We calculate the density of SiGe (P2_1/m) with Tersoff in LAMMPS at several values of the biaxial strain in the (001) plane, and stop when it reaches 3.86 g/cm³ within 0.01 g/cm³. We restrict the search to -2.4, -1.2, 0, +1.2 and +2.4 %, since the setup allows runs at these settings only.

We begin with a run at 0 %, which gives 3.93 g/cm³. The last run leaves the value too high. It is known that stretching a crystal usually lowers its density. Accordingly, the next run takes +1.2 %, giving 3.86 g/cm³. That meets the tolerance, and the search for 3.86 g/cm³ ends here.